Search over pressure for the density of InBiS2 (P-6m2)

Goal: find the pressure at which InBiS2 (P-6m2) has a density of 6.10 g/cm³, within 0.05 g/cm³. We use r2SCAN+SOC calculations in the unnamed plane-wave code. Values are available at 0, 1.5, 3 and 6 GPa. Other settings have no entries.

Run 1 is at 1.5 GPa. The result is 5.86 g/cm³. The last value was too low. It is known that pressure raises the density. The next run therefore uses 3 GPa, and the result is 6.10 g/cm³. This is close enough to 6.10 g/cm³. The search is complete.